Which pressure gives NiPt (P4/mmm) a mean nearest-neighbour distance of 2.5896 Å? A deviation of up to 0.0030 Å is accepted. The mean nearest-neighbour distance is calculated with MEAM in LAMMPS. Runs are possible only at 0, 4, 8 and 16 GPa.

The first setting tried is 4 GPa. It yields 2.6057 Å. The result is too high, and pressure usually brings the atoms closer together. So 16 GPa is the next setting. It yields 2.5648 Å. A straight line through the last two results points to 8.7 GPa. The nearest setting we can use is 8 GPa. It gives 2.5910 Å. Close enough to the target of 2.5896 Å. The search ends after three runs.